**CoNi (WC type): mean nearest-neighbour distance controlled by thickness of a film with (11-20) faces**

Which thickness of a film with (11-20) faces gives CoNi (WC type) a mean nearest-neighbour distance of 2.3877 Å, to within 0.0006 Å? PET-OMat-S runs in UPET 0.3.1 settle this. Only the settings 3.7, 4.9, 6.1 and 7.3 Å are available for runs.

At 3.7 Å the first run gives 2.3392 Å. An extreme setting was tried first, and its value is too low. The search therefore moves to the remaining side, starting with 6.1 Å, which yields 2.3889 Å. The runs at 3.7 Å and 6.1 Å bracket the target. A run at 4.9 Å, between them, gives 2.3875 Å. The result is close enough to 2.3877 Å, and the search is complete after three runs.